It was to be determined at which strain along [001] under uniaxial stress the band gap of GeSe (Pnma) comes to 0.524 eV within 0.008 eV. Calculations were performed with VASP 6.6.1 at the rev-vdW-DF2 level. For this search, computations are limited to the settings -1.5, -0.75, 0, +0.75 and +1.5 %.

The search was started at +0.75 %. The result was 0.641 eV. With the value above the target and only one run available, a second point was required. At 0 %, 0.602 eV was obtained.

The last two results, joined by a straight line, place the target at about -1.50 %. At -1.5 %, the nearest setting available, 0.523 eV was obtained. This lies within the tolerance, and the search is ended.